Our aim was to locate the pressure at which Sr2H2BrCl (P4mm) has a band gap of 3.7 eV, allowing a deviation of 0.1 eV, and we did this through a series of PBEsol calculations in VASP. Our runs are restricted to 0, 4, 8, 12 and 16 GPa, which means any answer must come from among these points.

A first run at 16 GPa yielded 2.6 eV.

After the first run, made at an extreme of the range, came out too low, the direction of the search was fixed, and the following run at 8 GPa produced 3.1 eV.

Drawing a straight line through the two most recent results puts the target near -1.6 GPa. We therefore chose 0 GPa, which is as close as the settings allow, and found 3.7 eV.

That is close enough to the target of 3.7 eV, and no further runs were needed.